### Selection among crystals of space group C2/m that contain sulfur by minimum direct gap

The task is to find which of 12 crystals of space group C2/m that contain sulfur has a minimum direct gap of 1.41 eV, within 0.05 eV. The minimum direct gap is calculated for one candidate at a time with PBE+D3(BJ) in the unnamed plane-wave code.

The candidates and their volume per atom, known from earlier calculations, are as follows.

<table>
<tr><th>candidate</th><th>volume per atom (Å³)</th></tr>
<tr><td>Bi4Te3S3</td><td>29.71</td></tr>
<tr><td>InS</td><td>22.98</td></tr>
<tr><td>PtSnSe2S2</td><td>22.50</td></tr>
<tr><td>HfPt2S6</td><td>19.33</td></tr>
<tr><td>Sb2As2Te3S3</td><td>25.52</td></tr>
<tr><td>Zr3Se4S2</td><td>23.62</td></tr>
<tr><td>WSeS</td><td>18.72</td></tr>
<tr><td>ZrHf2S6</td><td>21.71</td></tr>
<tr><td>Hf2Se3S</td><td>23.76</td></tr>
<tr><td>As2S3</td><td>20.49</td></tr>
<tr><td>PtSnS4</td><td>20.48</td></tr>
<tr><td>SnSeS</td><td>24.21</td></tr>
</table>

Among crystals of space group C2/m that contain sulfur, a larger volume per atom has in earlier results mostly gone with a smaller minimum direct gap, and the choice is made accordingly. The first calculation, for As2S3, gives 1.02 eV. As the result lies below the target, WSeS is chosen next for its smaller volume per atom of 18.72 Å³. It yields 1.39 eV. With this result the target of 1.41 eV is met within the tolerance, and the search among the crystals ends here.